This workflow searches for the biaxial strain in the (001) plane that brings the minimum direct gap of GaP (zinc blende) to 1.69 eV (tolerance 0.02 eV). Each run is a PBEsol calculation in FLEUR. Only the settings -0.8, 0, +0.8 and +1.6 % are available for runs in this workflow.

Starting at +1.6 % gives a value of 1.56 eV. With the first run at the limit of the range giving too low a value, the remaining settings all lie on one side of it. Of these, +0.8 % is taken next. The result is 1.69 eV. With this value inside the tolerance, the workflow finishes.